Among 8 films that contain osmium, one with a work function of 5.41 eV within 0.02 eV is searched for. Each candidate is calculated in turn with PBEsol using VASP.

Earlier calculations give the following values of mean nearest-neighbour distance for the candidates.

| candidate | crystal structure | film | mean nearest-neighbour distance (Å) |
|---|---|---|---|
| VBeOs4Si2(110) | – | 8 Å, V at the surface | 2.4584 |
| OsSi(001) | P2_13 | 7.1 Å | 2.3880 |
| Os3Sb4P2(100) | – | 9 Å, P at the surface | 2.4205 |
| OsO2(100) | rutile | 8.9 Å | 1.9380 |
| Os3Bi2Sb4(100) | – | 9 Å, Bi at the surface | 2.5915 |
| OsSe2(010) | Pnnm | 8.9 Å | 2.3984 |
| BeOs2Si(110) | Heusler | 8.1 Å | 2.4464 |
| BeCdOs4Si2(110) | – | 8 Å, Cd at the surface | 2.4727 |

Earlier results for films that contain osmium show that those with a larger mean nearest-neighbour distance mostly have a smaller work function. This is used to guide the choice of candidates.

1. For Os3Sb4P2(100), the first candidate, the work function comes out as 5.02 eV.
2. Since the value is too low, OsSi(001) is calculated next for its smaller mean nearest-neighbour distance of 2.3880 Å. The result is 4.93 eV.
3. The result for OsSi(001) moved away from the target, against the rule of thumb, so the mean nearest-neighbour distance is not all that counts. The search is continued. Since the value is too low, OsO2(100) is calculated next for its smaller mean nearest-neighbour distance of 1.9380 Å. The result is 5.40 eV.

This matches 5.41 eV within the tolerance, so the search is concluded with this crystal.